Finding among crystals of space group Imm2 that contain phosphorus a crystal with a given formation energy

Which of 14 crystals of space group Imm2 that contain phosphorus has a formation energy of -0.30 eV/atom, within 0.02 eV/atom? The formation energy is calculated for one candidate at a time with r2SCAN in GPAW. For each candidate, the volume per atom is already known from previous calculations and is listed below.

```
candidate  volume per atom (Å³)
Ga3As2P                  22.077
In5As3P2                 27.234
In3AsP2                  26.519
Al2InAs2P                23.775
Ta2AsP                   16.592
In5Sb3P2                 30.870
In3SbP2                  28.434
Al3As2P                  22.118
B3AsP2                   12.323
Al2GaAsP2                21.329
Al3PN2                   13.141
Al3AsP2                  21.332
Al2InAsP2                22.877
AlIn2As2P                25.442
```

Previous results for crystals of space group Imm2 that contain phosphorus point to a common trend, in which candidates with a larger volume per atom mostly have a higher formation energy. This trend is used to pick the next candidate.

Starting with Al2GaAsP2, the calculated formation energy is -0.64 eV/atom. To bring the value up, the next candidate should have a larger volume per atom. The choice is In5Sb3P2, at 30.870 Å³, which gives -0.27 eV/atom. The last two results, joined by a straight line, meet the target at a volume per atom of about 30.096 Å³. Of the remaining crystals, In3SbP2 (28.434 Å³) is closest. It gives -0.31 eV/atom. In3SbP2 meets the target with -0.31 eV/atom, after three runs.